Here is the question. Which of these 11 crystals of space group P-3m1 has a mean nearest-neighbour distance of 2.9591 Å, within 0.0400 Å? We calculate the mean nearest-neighbour distance one candidate at a time, with PBEsol in VASP 6.6.1.

One thing is known in advance: the mean atomic mass. This table gives it for each candidate.

\begin{tabular}{lr}
\hline
candidate & mean atomic mass (u) \\
\hline
TiWN2 & 64.93 \\
Nb2C & 65.94 \\
NaLi2LaBi2 & 98.96 \\
MnZnTe2 & 93.88 \\
ScInCu2O4 & 43.86 \\
Hf2SN2 & 83.41 \\
Zr7VN8 & 50.10 \\
ScInW2O8 & 54.62 \\
MgZnO2 & 30.42 \\
GeSn & 95.67 \\
Ba2TiVS6 & 56.58 \\
\hline
\end{tabular}

Among crystals of space group P-3m1, earlier results link the two properties. A higher mean atomic mass mostly comes with a larger mean nearest-neighbour distance. That guides the next choice.

First up is ScInCu2O4, which gives 1.9002 Å. Too low. We move to NaLi2LaBi2, whose mean atomic mass is higher at 98.96 u. That gives 2.9621 Å. This meets 2.9591 Å within the tolerance. So the search has found its crystal.